The biaxial strain in the (001) plane is sought at which SnSb (rock salt) has a density of 6.884 g/cm³ within 0.020 g/cm³. Each run is a PBEsol calculation in GPAW. Runs can be performed at 0, +1, +2 and +3 % and at no other setting.

A first run at 0 % yields 7.118 g/cm³. The current value is too high. It is known that stretching a crystal usually lowers its density, so the search moves to +2 % and obtains 6.873 g/cm³. This meets the target within the tolerance, and no further runs are needed. Interpolated between runs, 6.884 g/cm³ corresponds to about +1.91 %.